The aim was to find the strain along [100] under uniaxial stress at which the uniaxial stress of HfTi2VO8 (Cmmm) reached 4.712 GPa, within 0.500 GPa. Each run was a SevenNet-0 calculation in SevenNet. No runs were possible at settings other than -1.6, -0.8, +0.8 and +1.6 %.

The first run, at −1.6 %, gave −5.222 GPa. The last value was too low. The next setting, +0.8 %, was taken from the side indicated by the fact that more stretching needs more tensile stress, and the run gave 2.472 GPa.

From the last two runs, a linear estimate placed the target near +1.50 %. The closest setting that could be used was +1.6 %, where the value was 4.837 GPa. The result matched the target of 4.712 GPa within the tolerance, and no further runs were made.